I looked for a crystal among 10 crystals of space group P4_2/mnm whose volume per atom is 16.12 Å³ to within 0.20 Å³, computing one at a time with PBE+U in VASP. Known mean atomic mass of each candidate:

```
candidate   mean atomic mass (u)
Cr2RuO6                     33.5
MnHg2F6                     63.3
V2TeO6                      36.2
K2Zn2Ni4O7                  37.0
Nb2VO6                      37.0
GdCr4Ga2                    72.1
Mn2TeO6                     37.1
CoPd2F6                     42.9
EuNi4P2                     64.1
WO2                         71.9
```

Among crystals of space group P4_2/mnm, those with a higher mean atomic mass have mostly had a larger volume per atom in earlier results. That guides which candidate to try. First up: Cr2RuO6, giving 10.53 Å³. Too low. A higher mean atomic mass should help, so the next candidate is WO2, with a mean atomic mass of 71.9 u. It gives 11.30 Å³. As the value fell short of the target, GdCr4Ga2, whose mean atomic mass is higher at 72.1 u, was calculated next and gave 16.13 Å³. This crystal fits, so the search stops.